## Search for a target band gap among crystals of three elements

The aim was to find which of 11 crystals of three elements has a band gap of 6.677 eV, within 0.300 eV. Candidates were calculated one after another using mBJ in VASP. The crystal structures had been relaxed beforehand with a different method, PBEsol. The mean atomic mass of each candidate is already known and is listed below.

```
candidate,mean atomic mass (u)
CsNa3F4 (Pm-3m),35
GaInO2 (R-3m),54
InAsO4 (P3_121),42
YTaO4 (I4_1/amd),56
CdPO3 (R3),38
LiPO3 (R-3c),17
Hf2CO6 (C222),52
Ru4Si3Ge (R3),70
HfSi3O8 (R3m),33
ZnIn2Se4 (I-4),87
Cs2PdF6 (Fm-3m),54
```

The search is guided by a trend seen in earlier results for crystals of three elements. In these, a higher mean atomic mass is mostly accompanied by a smaller band gap.

1. The first candidate was YTaO4, with a band gap of 5.830 eV.
2. The last result fell short of the target. We therefore moved to a lower mean atomic mass and calculated Hf2CO6 (52 u), obtaining 6.652 eV.

It is therefore the crystal that was looked for. The search required two runs.